Which of 13 crystals of three elements has a maximum zone-centre phonon frequency without LO shift of 571 cm⁻¹, within 20 cm⁻¹? Maximum zone-centre phonon frequency without LO shift is calculated one candidate at a time with PET-OMat-S in UPET.

Earlier calculations give the volume per atom of each candidate:

```json
[
  {"candidate": "Ta2GaMo (Heusler)", "volume per atom (Å³)": 16.8},
  {"candidate": "ScInO3 (P6_3/mmc)", "volume per atom (Å³)": 13.2},
  {"candidate": "Hf3MoN2 (Cc)", "volume per atom (Å³)": 14.4},
  {"candidate": "SmLuTe2 (R-3m)", "volume per atom (Å³)": 29.2},
  {"candidate": "Rb2TeBr6 (Fm-3m)", "volume per atom (Å³)": 38.3},
  {"candidate": "NiCuSn (I4/mmm)", "volume per atom (Å³)": 15.0},
  {"candidate": "FeNiP4 (P2/m)", "volume per atom (Å³)": 13.1},
  {"candidate": "ZrCoGe2 (Pmc2_1)", "volume per atom (Å³)": 16.5},
  {"candidate": "Cu2AgSn (Amm2)", "volume per atom (Å³)": 16.3},
  {"candidate": "Ti5Nb2N7 (C2/m)", "volume per atom (Å³)": 10.0},
  {"candidate": "Li6CS (P-6m2)", "volume per atom (Å³)": 12.3},
  {"candidate": "ZrHf3O8 (P-43m)", "volume per atom (Å³)": 11.1},
  {"candidate": "AlPtW6 (Pm-3)", "volume per atom (Å³)": 15.9}
]
```

Earlier results for crystals of three elements show that those with a larger volume per atom mostly have a lower maximum zone-centre phonon frequency without LO shift. This guides the choice.

First candidate: ZrCoGe2, maximum zone-centre phonon frequency without LO shift 259 cm⁻¹. The result is too low, so Ti5Nb2N7 follows, its volume per atom smaller at 10.0 Å³. Result 596 cm⁻¹. Linear estimate from the last two results: volume per atom about 10.5 Å³. Closest remaining is ZrHf3O8, at 11.1 Å³, giving 712 cm⁻¹. The result for ZrHf3O8 goes the wrong way. Volume per atom does not decide everything. Search goes on. To bring the result down, Cu2AgSn was tried, having a larger volume per atom of 16.3 Å³. It gives 190 cm⁻¹. The last two results, joined by a straight line, reach the target at a volume per atom of approximately 12.5 Å³. The next candidate is therefore Li6CS (12.3 Å³), giving 561 cm⁻¹. This crystal lies within tolerance of the target, and the search is complete.